**Locating the strain along [100] under uniaxial stress at which TiTa (Cmmm) attains a given Fermi velocity**

Calculations with PBEsol in CP2K 2026.2 are used to locate the strain along [100] under uniaxial stress at which the Fermi velocity of TiTa (Cmmm) reaches 3.707 ×10⁵ m/s to within 0.006 ×10⁵ m/s. Runs are limited to -2.4, -1.6, -0.8 and 0 %, and no intermediate settings are available.

We begin at 0 %, which gives 3.679 ×10⁵ m/s. At the extreme setting used first, the value was too low. Settings on one side are therefore the only ones left, and -1.6 % was tried next. It gave 3.746 ×10⁵ m/s. From the last two runs, a linear estimate puts the target at roughly -0.67 %. The run at -0.8 %, the nearest available setting, gives 3.710 ×10⁵ m/s. This lies within the tolerance, and the search is complete after three runs in total.